Which of 10 crystals of four elements has a minimum direct gap of 1.90 eV, within 0.07 eV? I worked through them one at a time with PBE calculations in GPAW 26.7.0. Before these calculations, the geometries had already been relaxed with LDA. For each candidate I already had the mean atomic mass, shown in this table.

| candidate | mean atomic mass (u) |
|---|---|
| Sr2ZrTiO6 (P4/mmm) | 41.0 |
| YInAg2Te4 (I-4) | 116.2 |
| Sr2TiSnO6 (P4/mmm) | 43.8 |
| Li2TiMoO6 (R-3) | 25.4 |
| Li2ZrMoO6 (R-3) | 29.7 |
| LaAl2BiO6 (R32) | 49.8 |
| Zn3BeCd4Te8 (Pm) | 104.7 |
| Li2HfMoO6 (R-3) | 38.4 |
| HfTiPb2O6 (P4mm) | 73.7 |
| ZnCd2Te2Se (Imm2) | 104.1 |

For crystals of four elements, earlier results show that those with a higher mean atomic mass mostly have a smaller minimum direct gap, so I used that to guide the choice.

I began with Li2HfMoO6. Its minimum direct gap comes out at 2.44 eV. With the value too high, the next candidate is HfTiPb2O6, with a higher mean atomic mass (73.7 u). It yields 1.91 eV. So this crystal is the answer, after two runs.